Target ionisation energy within films with (001) faces

This search goes through 11 films with (001) faces looking for an ionisation energy of 7.151 eV (tolerance 0.200 eV). Each candidate is calculated on its own, using r2SCAN in GPAW 26.7.0.

Earlier calculations give the band gap for all candidates, collected in this table.

| candidate | crystal structure | film | band gap (eV) |
|---|---|---|---|
| AlN(001) | rock salt | 6.1 Å | 3.7 |
| NaBF4(001) | Cmcm | 10.4 Å | 8.9 |
| MgSe(001) | rock salt | 13.6 Å | 2.5 |
| GeSn(001) | Pmma | 12.3 Å, H-capped | 0.2 |
| NaReO4(001) | I4_1/a | 5.8 Å | 4.1 |
| InI(001) | Cmcm | 7.0 Å | 2.2 |
| CaI2(001) | Pnnm | 4.5 Å | 4.7 |
| CaCl2(001) | Pnnm | 8.2 Å | 5.9 |
| BaO(001) | rock salt | 8.4 Å | 2.4 |
| SnSe(001) | rock salt | 12.0 Å | 0.9 |
| MgO(001) | rock salt | 10.5 Å | 4.3 |

Earlier results for films with (001) faces show that those with a larger band gap mostly have a higher ionisation energy, which helps pick the next candidate. NaBF4(001) goes first and gives 9.741 eV. The last result is above the target, so the search moves to a smaller band gap. CaCl2(001), with 5.9 eV, gives 7.469 eV. Going by a linear estimate, the target sits at a band gap of about 5.5 eV. We ran CaI2(001) (4.7 eV), the closest left, and got 7.050 eV. That settles it: this is the crystal we were looking for.